The question addressed here is which of 9 crystals of space group I4/mmm that contain iridium reaches a formation energy of -0.76 eV/atom, allowing a deviation of 0.05 eV/atom. Candidates were calculated singly with r2SCAN in the unnamed plane-wave code.

For each candidate, the volume per atom has already been calculated. These values are collected below.

```
candidate  volume per atom (Å³)
YIr2Si2                    16.4
Cu2Ir                      12.5
PtRhIr2                    14.3
Ba2IrO4                    15.3
NiIr2Si6                   14.5
Ta2CuIr                    15.3
V7Ir                       13.2
TiIr3                      14.4
NbAl5Ir2                   14.9
```

In earlier results for crystals of space group I4/mmm that contain iridium, crystals with a larger volume per atom have mostly shown a lower formation energy. This observation is used to choose among the candidates.

A first calculation on NiIr2Si6 yields -0.49 eV/atom.

The next candidate is NbAl5Ir2, selected for its larger volume per atom of 14.9 Å³, since the previous value was too high. Its result is -0.73 eV/atom.

Since the value is within the tolerance, this crystal is identified as the one sought, and no further candidates need to be examined.